Using PBEsol in VASP, we looked for the strain along [100] under uniaxial stress at which the transverse strain of Sr2SnS4 (Ama2) equals 0.764 % to within 0.070 %. Because runs can only be done at -2, -1, +1 and +2 %, the question has to be settled at one of these settings.

The first run, at −1 %, gives 0.346 %.

Our current value is too low. Physics points the way here: a crystal that is stretched in one direction usually shrinks across it. Following that, we moved to −2 % and obtained 0.743 %.

This meets the tolerance, and the search is finished.